The search covers 9 crystals that contain germanium and seeks a maximum atomic spin moment of 2.190 μB, within 0.070 μB, using BLYP in SIESTA 5.4.2 for one candidate after another. The calculations use crystal structures relaxed beforehand with another method, PBE.

The following table gives the density of states near the Fermi level of each candidate from earlier calculations.

```
candidate    structure  DOS within 0.2 eV of the Fermi level (states/eV per atom)
Mn3Ge       Cu3Au type                                                      1.163
Fe3Ge       Cu3Au type                                                      0.750
InCo4Ge          P-6m2                                                      1.752
CoNiGe            P3m1                                                      0.780
Mn5NiGeSn         Amm2                                                      0.859
Co2PdRuGe2       P-6m2                                                      1.225
CoWGe            P-62m                                                      1.104
Fe5NiGeSn         Amm2                                                      0.649
CrGeTe2           Pnnm                                                      0.247
```

The search relies on a trend from earlier results for crystals that contain germanium: where the density of states near the Fermi level is higher, the maximum atomic spin moment is mostly smaller.

CoNiGe comes first and gives 0.488 μB. That is too low, so the next candidate has a lower density of states near the Fermi level: CrGeTe2, with a density of states near the Fermi level of 0.247 states/eV per atom. It gives 3.815 μB. A straight line through the last two results puts the target at a density of states near the Fermi level of about 0.507 states/eV per atom. Among the remaining candidates, Fe5NiGeSn comes nearest (0.649 states/eV per atom) and gives 2.417 μB. By a linear estimate, the target corresponds to a density of states near the Fermi level of about 0.714 states/eV per atom. Of the candidates left, Fe3Ge with 0.750 states/eV per atom comes closest and returns 2.227 μB. This crystal meets the target of 2.190 μB, so no further candidate follows.